**Screening crystals that contain gallium by maximum zone-centre phonon frequency without LO shift**

The question is which of these 12 crystals that contain gallium has a maximum zone-centre phonon frequency without LO shift of 762.17 cm⁻¹, within 20.00 cm⁻¹. The maximum zone-centre phonon frequency without LO shift is calculated with PET-OMat-S in UPET 0.3.1, one candidate at a time. Earlier calculations already provide the mean nearest-neighbour distance of all candidates:

```
candidate    structure  mean nearest-neighbour distance (Å)
Ga2SbP            R-3m                               2.6606
Ga5BP6            P3m1                               2.2724
Zr2GaSi3          C2/m                               2.6022
Al2Ga2As3P          Pm                               2.4359
AlGa2As2N        I-4m2                               2.2720
AlGa2P3           Imm2                               2.3819
Al4Ga4AsN7          Pm                               1.9539
GaFe2N            P2_1                               1.9908
TbGaAg2        Heusler                               2.9640
Al3Ga3SbAs5       P3m1                               2.5071
Cs3GaP2           C2/c                               2.8883
LiGaCuAu         F-43m                               2.6591
```

For crystals that contain gallium, earlier results link a larger mean nearest-neighbour distance to a lower maximum zone-centre phonon frequency without LO shift in most cases. This is used to pick the next candidate.

1. First up is Ga5BP6. Its maximum zone-centre phonon frequency without LO shift comes out at 707.49 cm⁻¹.
2. Since the value falls short, a candidate with a smaller mean nearest-neighbour distance comes next. That is AlGa2As2N (2.2720 Å), which gives 446.03 cm⁻¹.
3. This run on AlGa2As2N did not follow the expected trend, so the mean nearest-neighbour distance is not the only thing that counts. The search continues. Since the value falls short, a candidate with a smaller mean nearest-neighbour distance comes next. That is Al4Ga4AsN7 (1.9539 Å), which gives 754.78 cm⁻¹.

With this result inside the tolerance, the search is complete after three runs.